We are looking for a crystal with a minimum direct gap of 0.59 eV, within 0.07 eV, among 8 crystals of two elements. The minimum direct gap of each candidate is calculated with PBE in VASP 6.6.1, one by one. We can start from earlier results, which give the following values of formation energy for the candidates.

\begin{tabular}{lr}
\hline
candidate & formation energy (eV/atom) \\
\hline
Li3P (P6\_3/mmc) & -0.7200 \\
Si5Ge (P31m) & 0.0211 \\
CO2 (C222\_1) & -0.7745 \\
TiC (zinc blende) & -0.2155 \\
SiSn (C2/c) & 0.1055 \\
In2O3 (Pbca) & -1.5459 \\
PbTe (zinc blende) & -0.2255 \\
Si4Sn (Cm) & 0.0931 \\
\hline
\end{tabular}

For crystals of two elements, earlier results show that formation energy and minimum direct gap tend to move in opposite directions: a higher formation energy mostly means a smaller minimum direct gap. We use this to pick the next candidate.

PbTe goes first, and its minimum direct gap comes out at 1.20 eV. The result is above the target, so we turn to a crystal with a higher formation energy, namely Si5Ge (0.0211 eV/atom), which gives 0.76 eV. That is too high, so the next pick has a higher formation energy: Si4Sn, at 0.0931 eV/atom. It gives 0.51 eV. After three runs, the search comes up empty. Going by the results so far and the rule that guided the search, the crystal we want should have a formation energy between 0.0211 eV/atom and 0.0931 eV/atom, yet none of the remaining candidates falls in that window. The closest result was that of Si4Sn, at 0.51 eV.